Which of the crystals of three elements has the wanted transverse speed of sound

We look for a crystal among 8 crystals of three elements whose transverse speed of sound is 3.39 km/s, to within 0.04 km/s. Candidates are calculated one by one with PBEsol in the unnamed plane-wave code.

We already have the mean nearest-neighbour distance of every candidate from earlier calculations. These values are:

\begin{tabular}{lr}
\hline
candidate & mean nearest-neighbour distance (Å) \\
\hline
Co2IrSn3 (Cmmm) & 2.62 \\
LaSi2Ge2 (P-3m1) & 2.57 \\
LiGaO2 (P4\_12\_12) & 1.86 \\
La5As4P (Immm) & 3.03 \\
LaInSe3 (Pnma) & 2.75 \\
ZrNi6Si4 (P-6m2) & 2.30 \\
FePI (Pmn2\_1) & 2.34 \\
AlGa4As5 (R3m) & 2.45 \\
\hline
\end{tabular}

Earlier results for crystals of three elements show that those with a larger mean nearest-neighbour distance mostly have a lower transverse speed of sound. This guides the choice of the next candidate.

The search begins with AlGa4As5, and the result is 2.92 km/s. The value lies below the target. The next candidate, ZrNi6Si4, has a smaller mean nearest-neighbour distance of 2.30 Å and yields 3.52 km/s. The last two results, joined by a straight line, suggest a mean nearest-neighbour distance of about 2.33 Å. Among those left, FePI (2.34 Å) is closest. The result is 3.23 km/s. No candidate was found. Going by the results collected and the rule used to choose candidates, a crystal that meets the target would have a mean nearest-neighbour distance between 2.30 Å and 2.34 Å. None of the candidates still untried falls there. The best result, 3.52 km/s, belongs to ZrNi6Si4.